Using VASP 6.6.1 with PBEsol, we look for the biaxial strain in the (001) plane at which the mean nearest-neighbour distance of TiPd2IrSi4 (Pm) comes to 2.4694 Å, to within 0.0020 Å. Runs are possible only at -2, -1, 0, +1 and +2 %.

At 0 %, the first run gives 2.4607 Å.

It is known that stretching a crystal usually moves its atoms apart. With the current value too low, that points to +2 %, and the run there gives 2.4771 Å.

By a linear estimate, the target lies at about +1.1 %. Running at the nearest setting, +1 %, yields 2.4684 Å.

This falls within the tolerance, so the search for 2.4694 Å ends with three runs.